**How the pressure was adjusted to set the lattice parameter c of TiSiC2 (P3m1)**

In this example we wanted to know at which pressure the lattice parameter c of TiSiC2 (P3m1) reached 10.58 Å, within 0.01 Å. We answered this with PET-MAD-S 1.6 calculations in UPET 0.3.1. We restricted ourselves to 0, 3, 6, 9 and 12 GPa, because no calculations could be carried out at any other setting.

Our first run was at 0 GPa. It gave 10.63 Å.

At this point the value was too high. We knew that pressure usually shortens the lattice parameters, so we chose 3 GPa as the next setting, on the side that this pointed to. It gave 10.58 Å. Since this was close enough to the target of 10.58 Å, no further runs were needed.